Finding the pressure that gives SiC (R3m) a chosen volume per atom

Using r2SCAN in VASP, we look for the pressure that gives SiC (R3m) a volume per atom of 10.16 Å³, within 0.02 Å³. Only a discrete set of settings can be examined here, namely 0, 2, 4, 6 and 8 GPa.

The search starts at 0 GPa, where the calculation gives 10.32 Å³.

It helps here to recall that pressure lowers the volume per atom. The value obtained so far is too high, so the next run uses 2 GPa, on the side this indicates, and yields 10.24 Å³.

A linear estimate from the last two runs places the target near 4.0 GPa. We take the nearest available setting, 4 GPa, and obtain 10.15 Å³.

This is close enough to the target, and no further run is needed.